### Finding the pressure that brings CaMg2Bi2 (P-3m1) to a chosen elastic constant C13

We look for the pressure that brings the elastic constant C13 of CaMg2Bi2 (P-3m1) to 23.0 GPa, within 0.8 GPa, using PET-OMAD-S calculations in UPET. Only the settings 0, 1, 2 and 4 GPa are available for calculation.

We start at 2 GPa and obtain 27.6 GPa.

That is too high, and one run does not show which way to go, so we try 1 GPa. It gives 22.6 GPa.

That meets the target of 23.0 GPa within the tolerance, so no further runs are needed.